## Selection of a crystal from films with (11-20) faces by its ionisation energy

Which of 11 films with (11-20) faces has an ionisation energy of 6.550 eV, within 0.070 eV? This was determined by calculating the ionisation energy of one candidate at a time in GPAW 26.7.0 with PBE0@PBE. All structures were relaxed with LDA before these calculations were carried out. From earlier calculations, band gap is available for every candidate and is given in the table below.

| candidate | crystal structure | film | band gap (eV) |
|---|---|---|---|
| Mg2ZnCdO4(11-20) | P3m1 | 6.6 Å | 4.05 |
| Zn2CdTe3(11-20) | P3m1 | 6.5 Å | 2.89 |
| Cs2ICl(11-20) | R-3m | 10.0 Å | 5.41 |
| AlGaSbAs(11-20) | R3m | 8.3 Å | 1.99 |
| B3SbAsP(11-20) | P3m1 | 6.8 Å | 1.60 |
| InAlN2(11-20) | P3m1 | 6.6 Å | 2.91 |
| NaAlSeS(11-20) | R3m | 5.4 Å | 3.42 |
| Si3Ge(11-20) | P3m1 | 3.8 Å, H-capped | 4.38 |
| NaNbO3(11-20) | R3c | 8.1 Å | 5.45 |
| SnC(11-20) | wurtzite | 3.5 Å, H-capped | 5.37 |
| Mg3ZnO4(11-20) | P3m1 | 6.4 Å | 4.93 |

For films with (11-20) faces, earlier results show that a larger band gap mostly goes with a higher ionisation energy. This was used to guide the choice.

Mg3ZnO4(11-20) was calculated first and gives 7.257 eV. Too high a value is obtained, so the search moves to a smaller band gap. Mg2ZnCdO4(11-20), at 4.05 eV, gives 7.288 eV. Contrary to the rule of thumb, Mg2ZnCdO4(11-20) moved the result away from the target. Band gap alone does not decide the outcome, and the search goes on. As the result is above the target, InAlN2(11-20) was chosen next for its smaller band gap (2.91 eV). This gives 6.527 eV. With the target of 6.550 eV matched within tolerance, the search ends at this crystal after three runs.